Screening crystals that contain sodium for one particular volume per atom

Which of 8 crystals that contain sodium has a volume per atom of 14.5 Å³, within 0.5 Å³? The volume per atom is calculated with PBE in VASP, one candidate at a time.

We already know the mean atomic mass of all candidates. Here it is:

| candidate | structure | mean atomic mass (u) |
|---|---|---|
| NaCrP2S7 | C2 | 32.9 |
| K2NaAlAsP | Ima2 | 39.0 |
| K2NaAlAs2 | Ibam | 46.3 |
| NaScMn2O6 | I-42m | 27.4 |
| K4Na4Si3GeAs8 | C2 | 50.2 |
| NaCr2Pd3 | Imma | 74.4 |
| Na2PdH2 | I4/mmm | 30.9 |
| Na3MnInTl | C222_1 | 73.9 |

Among crystals that contain sodium, a higher mean atomic mass usually goes with a larger volume per atom. The search uses this as a guide. Starting with NaCrP2S7, we get 24.9 Å³. The result is too high. The next pick is NaScMn2O6, with a lower mean atomic mass of 27.4 u. It returns 10.0 Å³. A linear estimate from the last two results points to a mean atomic mass near 29.1 u. The closest remaining candidate is Na2PdH2, with 30.9 u. Its result is 14.6 Å³. This crystal matches 14.5 Å³ closely enough. The search is over.